Matching a set density of states near the Fermi level within crystals that contain yttrium

Which of 15 crystals that contain yttrium has a density of states near the Fermi level of 0.33 states/eV per atom, within 0.02 states/eV per atom? The density of states near the Fermi level is calculated for one candidate at a time with r2SCAN+SOC in the unnamed code. The volume per atom of each candidate is known from previous calculations:

```
candidate  structure  volume per atom (Å³)
YScSb         P4/nmm                 25.62
Y2Al5In       I4/mmm                 20.01
Y3Mg2Al        P-3m1                 26.00
Y2InPb5       I4/mmm                 27.93
Y3Mg2In        P-3m1                 27.04
Y3Zn2Ag       P4/mmm                 22.99
Y3Zn2Pd       P4/mmm                 22.16
Y3Sb2S         P-3m1                 26.83
YC2           I4/mmm                 13.93
YRu2P2        I4/mmm                 15.56
Y3Mg2Zn        P-3m1                 25.88
YTaN2       P6_3/mmc                 12.05
Y3Zn2Au       P4/mmm                 22.69
YGa2          P6/mmm                 20.82
Y3Mg2Sn        P-3m1                 26.74
```

Earlier results for crystals that contain yttrium show that those with a larger volume per atom mostly have a higher density of states near the Fermi level. This guides the choice.

1. For YGa2, the first candidate, the density of states near the Fermi level comes out as 0.36 states/eV per atom.
2. Since the value is above the target, a candidate with a smaller volume per atom follows: Y2Al5In, at 20.01 Å³. Result: 0.32 states/eV per atom.

This is the crystal that was looked for, after two runs.